The task is to find which of 12 crystals of four elements has a band gap of 1.12 eV, within 0.10 eV. The band gap is calculated for one candidate at a time with EV93 in VASP 6.6.1. The crystal structures were relaxed beforehand with HSE06, a different method from the one used for these values.

For every candidate, the mean atomic mass is known beforehand and given below.

```
candidate   structure  mean atomic mass (u)
In2CdSiO6         R-3                  46.6
ZnGa4As4S         R3m                  67.6
Lu2CdSiO6         R-3                  58.6
Al2CuAgTe4         P1                  92.0
Zn4CdTeSe4       Imm2                  81.7
Mg2InCuS4       I-42m                  44.4
AlGaAg2S4         I-4                  55.1
Ca2SiGeO6       Fm-3m                  27.7
Sc4ZnAs4S         R3m                  57.7
ZnIn4As4S         R3m                  85.6
ZnAl4As4S         R3m                  50.5
Y2CdSiO6          R-3                  41.4
```

The search is guided by a trend seen in earlier results for crystals of four elements. Those with a higher mean atomic mass mostly have a smaller band gap. We start with In2CdSiO6, which gives 1.70 eV. That is too high, so the next candidate has a higher mean atomic mass: Sc4ZnAs4S, with 57.7 u. It gives 1.61 eV. Since the value is too high, we pick Lu2CdSiO6, whose mean atomic mass is higher at 58.6 u. The calculation gives 3.61 eV. The result for Lu2CdSiO6 does not follow the rule of thumb and moves away from the target. We keep in mind that the mean atomic mass is not the only factor and go on. Since the value is too high, we pick Al2CuAgTe4, whose mean atomic mass is higher at 92.0 u. The calculation gives 0.30 eV. A linear estimate based on the last two results points to a mean atomic mass of about 83.7 u. The nearest candidate still available is ZnIn4As4S, with 85.6 u. It gives 0.36 eV. The target lies above this result, so the search continues with ZnGa4As4S, which has a lower mean atomic mass of 67.6 u. It yields 1.07 eV. That settles it after six runs: this crystal is the one we were looking for.